Target minimum direct gap among crystals that contain zinc

This page records a search among 8 crystals that contain zinc for a minimum direct gap of 2.836 eV, within 0.080 eV. Each candidate is calculated in turn with revPBE in VASP 6.6.1. Prior to these calculations, the structures were relaxed with PBEsol.

The table below gives the known mean atomic mass of every candidate.

| candidate | structure | mean atomic mass (u) |
|---|---|---|
| ZnGa2O4 | spinel | 38.4 |
| HfZn2SiO6 | R3 | 43.3 |
| Sr2Zn3As2O2 | I4/mmm | 61.5 |
| ZnIn2O4 | spinel | 51.3 |
| HfZn2PbO6 | R3 | 61.2 |
| HfZn2SnO6 | R3 | 52.4 |
| HfZn2GeO6 | R3 | 47.8 |
| ZnAl2O4 | spinel | 26.2 |

Earlier results for crystals that contain zinc show that those with a higher mean atomic mass mostly have a smaller minimum direct gap. This was used to guide the choice of candidates.

1. First, ZnAl2O4 is tried, giving 4.153 eV.
2. Too high a value is found, so the search moves to a higher mean atomic mass. For ZnGa2O4, with 38.4 u, 2.839 eV is obtained.

This crystal is therefore the one that was sought, and the search ends after two runs.